The aim is to find the biaxial strain in the (0001) plane at which Zn2SeS (P6_3mc) has a volume per atom of 22.11 Å³, to within 0.05 Å³. The runs use PBE in GPAW 26.7.0. Only the settings 0, +1, +2 and +3 % are available, so the search is limited to these values.

First setting: 0 %. Result: 21.77 Å³.

Because stretching a crystal usually gives it more volume and the current value is too low, the next setting to try is +1 %. This yields 22.08 Å³. The result matches the target within the tolerance, so we stop here.